The task is to find which of 10 sheets that contain sulfur comes to an effective hole mass of 0.353 mₑ, allowing 0.030 mₑ. The candidates are calculated with PBE+D3(BJ) in VASP 6.6.1, one at a time.

The band gap of each candidate is already known from earlier calculations and is listed in the table below.

| candidate | form | band gap (eV) |
|---|---|---|
| W2MoS6 | 2 layers | 1.3 |
| ZrS2 | 3 layers | 1.0 |
| Sn5SeS9 | 2 layers | 1.1 |
| PtSnSeS3 | 2 layers | 1.0 |
| HfS3 | 2 layers | 1.0 |
| WMo2Se4S2 | 2 layers | 1.2 |
| ZrHf3Se7S | 2 layers | 0.4 |
| Hf2Sn2Se5S3 | 2 layers | 0.7 |
| WMo3S8 | single layer | 1.8 |
| Sb6Te8S | 2 layers | 0.4 |

Earlier results for sheets that contain sulfur show that those with a larger band gap mostly also have a larger effective hole mass. This was used to guide the choice of candidates. The first candidate is PtSnSeS3, and its effective hole mass comes out as 0.767 mₑ. The value is too high. The next choice is therefore ZrHf3Se7S, which has a smaller band gap of 0.4 eV, and its result is 0.187 mₑ. A straight line through the two latest results points to a band gap near 0.6 eV. The remaining candidate closest to this is Hf2Sn2Se5S3 (0.7 eV). The calculation yields 0.343 mₑ. This matches the target of 0.353 mₑ within the tolerance, so the search among the crystals ends here.